# Solution: a crystal among films that contain tungsten with a set surface energy

We search 11 films that contain tungsten for a surface energy of 1.214 J/m², allowing 0.080 J/m². The candidates are calculated one after another with PBE, using Quantum ESPRESSO 7.5. For each candidate the mean nearest-neighbour distance is already known from earlier calculations:

| candidate | crystal structure | film | mean nearest-neighbour distance (Å) |
|---|---|---|---|
| NbWCN(11-20) | P3m1 | 7.4 Å | 2.1190 |
| PtW(001) | Pmma | 15.0 Å | 2.7375 |
| VWO4(010) | Cmmm | 10.3 Å | 1.9430 |
| WMo(110) | CsCl type | 17.9 Å | 2.7098 |
| W2MoSi6(001) | Immm | 4.8 Å | 2.5565 |
| TaW2N3(10-10) | P-62c | 8.7 Å | 2.1442 |
| W2Mo(100) | C2/m | 9.5 Å | 2.6700 |
| WO3(11-20) | P6/mmm | 8.7 Å | 1.9195 |
| Nb2WMo(010) | Cmm2 | 6.9 Å | 2.7429 |
| WO2(100) | rutile | 12.5 Å | 1.9505 |
| NbW2(010) | Cmmm | 9.1 Å | 2.7245 |

The choice is guided by earlier results for films that contain tungsten, in which a larger mean nearest-neighbour distance mostly comes with a higher surface energy.

The first candidate is NbWCN(11-20), with a surface energy of 3.177 J/m². Too high. A smaller mean nearest-neighbour distance should help, so the next candidate is WO3(11-20), with a mean nearest-neighbour distance of 1.9195 Å. It gives 1.267 J/m². This is the crystal we were looking for, so the search ends here.